# Locating the biaxial strain in the (0001) plane at which GaSb (wurtzite) reaches a set density

Target: a density of 5.50 g/cm³ for GaSb (wurtzite), give or take 0.01 g/cm³. The setting to find is the biaxial strain in the (0001) plane. Calculations are done with r2SCAN in GPAW. The available settings are -1, -0.5, 0, +0.5 and +1 %. There are no runs at any other setting.

We start at 0 %. That gives 5.55 g/cm³. Current value: too high. The physics says that stretching a crystal usually lowers its density, so the next setting is +1 %, and it yields 5.45 g/cm³. Draw a straight line through the last two points: it hits the target near +0.50 %. We take +0.5 %, the closest setting, and get 5.50 g/cm³. This lies within the tolerance of the target, and the search is done.